Selecting a crystal with a set density of states near the Fermi level from crystals that contain tantalum

Goal: a density of states near the Fermi level of 0.241 states/eV per atom, within 0.020 states/eV per atom, among 12 crystals that contain tantalum. One candidate per run, calculated with vdW-DF-cx in SIESTA 5.4.2. Before these calculations, each structure was relaxed with PBE. Each candidate is listed with its known mean atomic mass:

```
candidate  structure  mean atomic mass (u)
TaNbC2          R-3m                 74.47
ScTaGe4         F222                 86.07
TaV3C4          Cmmm                 47.73
Zr3Ta3Sn4       Amm2                129.14
TaNb3C4         Cmmm                 63.46
TaW             Cmmm                182.39
Ba2TaFeO6     P4/mmm                 60.74
TiTaB2          R-3m                 62.61
TaMo4           Fmmm                112.95
TaW4            Fmmm                183.26
TaNbB2          R-3m                 73.87
Ta3Mn3Sb2       Pmm2                118.90
```

Within crystals that contain tantalum, candidates with a higher mean atomic mass have mostly shown a higher density of states near the Fermi level in earlier results, which directs the selection.

1. The search starts with ScTaGe4, whose density of states near the Fermi level comes out as 0.350 states/eV per atom.
2. Since the value is too high, the next candidate is Ba2TaFeO6, whose mean atomic mass is lower (60.74 u). Result: 0.234 states/eV per atom.

The target is met by Ba2TaFeO6 with 0.234 states/eV per atom, after two runs.